We have 9 crystals of space group Pm, and we want the one whose formation energy comes to -0.301 eV/atom, give or take 0.060 eV/atom. Each candidate gets its own MACE-MPA-0 calculation in MACE.

We start from what earlier calculations tell us about the volume per atom of each candidate:

| candidate | volume per atom (Å³) |
|---|---|
| Ti2CoWSi4 | 13.678 |
| TiTa2CN2 | 11.367 |
| AlCu3Ag3Sn | 16.019 |
| Ti5Ni3Si8 | 13.684 |
| Sc2AlGa3N6 | 10.203 |
| TaNbSe5 | 28.251 |
| ZrHf2TiO8 | 11.575 |
| MgZn2CuO4 | 12.247 |
| Bi2Sb2Te3Se3 | 32.303 |

Among crystals of space group Pm, earlier results show that a larger volume per atom mostly comes with a higher formation energy. This guides which candidate we try next.

We start with TiTa2CN2, and its formation energy comes out as -0.839 eV/atom. As the result falls short of the target, AlCu3Ag3Sn, with a larger volume per atom of 16.019 Å³, is calculated next and gives 0.006 eV/atom. A straight line through the two latest results crosses the target at a volume per atom of about 14.329 Å³. So we pick Ti5Ni3Si8, with 13.684 Å³, and get -0.567 eV/atom. Here is where the search stops. The rule that guided us, together with everything computed so far, puts the volume per atom we need somewhere between 13.684 Å³ and 16.019 Å³, and none of the remaining candidates lies in that range. The nearest result came from Ti5Ni3Si8, with -0.567 eV/atom, compared with the target of -0.301 eV/atom.